Using EAM in LAMMPS, we calculate the surface energy of 15 films that contain iron one by one until we find a surface energy of 1.625 J/m² within 0.040 J/m².

Before starting, it helps to collect what earlier calculations tell us about the mean nearest-neighbour distance of each candidate:

```
candidate,crystal structure,film,mean nearest-neighbour distance (Å)
Fe3Ni(010),Cmmm,7.8 Å,2.43
Fe2Ni(10-10),P-3m1,10.5 Å,2.38
Fe5Ni4Pt(110),Pmmm,4.2 Å,2.48
FeCu(11-20),R-3m,6.2 Å,2.50
FeNi2(001),P2/m,6.0 Å,2.44
FeCoPt2(110),Pmmm,6.5 Å,2.55
FeCo2Pt(110),Pmmm,4.2 Å,2.50
FeCoPd(110),I4mm,3.9 Å,2.47
FeNiPt(11-20),P3m1,4.0 Å,2.50
Fe3Co(010),Cmmm,4.0 Å,2.44
Fe5Ni(100),Cmmm,4.0 Å,2.43
Fe3Co2Ni(100),Cmmm,7.8 Å,2.43
FeNiCu(11-20),P3m1,5.0 Å,2.46
FePd(11-20),R-3m,6.8 Å,2.58
FeCo2Pt3(110),P4/mmm,7.5 Å,2.57
```

Previous results for films that contain iron indicate that the surface energy is mostly higher when the mean nearest-neighbour distance is larger. That helps us choose among the candidates.

The first candidate is FeCu(11-20), and its surface energy comes out as 1.704 J/m². The value exceeds the target, so Fe5Ni4Pt(110), with a smaller mean nearest-neighbour distance of 2.48 Å, comes next and gives 1.772 J/m². The value for Fe5Ni4Pt(110) departs from the target, contrary to the guide. The mean nearest-neighbour distance is evidently not the only thing that matters, so we keep searching. Since the result is too high, the next candidate should have a smaller mean nearest-neighbour distance. We choose FeNiCu(11-20), with 2.46 Å, and obtain 1.810 J/m². Against the expected trend, FeNiCu(11-20) takes us further from the target. The mean nearest-neighbour distance alone does not decide the outcome, and we go on. As the last result was too high, the search moved to a smaller mean nearest-neighbour distance and took Fe3Ni(010) (2.43 Å), giving 1.610 J/m². We have found the crystal we were looking for, after four runs.